### Screening of crystals that contain gold for a target value of maximum zone-centre phonon frequency without LO shift

This search concerns 11 crystals that contain gold, of which one with a maximum zone-centre phonon frequency without LO shift within 30.0 cm⁻¹ of 418.2 cm⁻¹ is to be found. Each candidate is evaluated separately in VASP 6.6.1 with PBE+D3(BJ). The candidates and their previously known mean atomic masses are as follows.

| candidate | mean atomic mass (u) |
|---|---|
| NbAuSe2O7 (Cmcm) | 50.9 |
| AuSn3 (Fm-3m) | 138.3 |
| Au2SO4 (Fddd) | 70.0 |
| AuSbS2 (P4mm) | 95.7 |
| AlAuTeSe (Pmm2) | 107.6 |
| Li2AuSb (F-43m) | 83.2 |
| Au2WS4 (P-42m) | 100.9 |
| Au2IBr (Amm2) | 150.2 |
| Li2AuGe (F-43m) | 70.9 |
| Li2AuSn (F-43m) | 82.4 |
| ScAuBr4 (C2/m) | 93.6 |

For crystals that contain gold, earlier results indicate that the maximum zone-centre phonon frequency without LO shift is mostly lower where the mean atomic mass is higher. The candidates are chosen on this basis. A first calculation for ScAuBr4 gave a maximum zone-centre phonon frequency without LO shift of 261.9 cm⁻¹. To bring the value up, the next pick had a lower mean atomic mass. It was Li2AuSn, whose mean atomic mass was 82.4 u, and the result was 353.5 cm⁻¹. Joining the last two results by a straight line, the target corresponds to a mean atomic mass of approximately 74.5 u. The calculation for Li2AuGe, the nearest remaining candidate at 70.9 u, gave 392.7 cm⁻¹. The value falls within the tolerance, so the search was stopped at this crystal.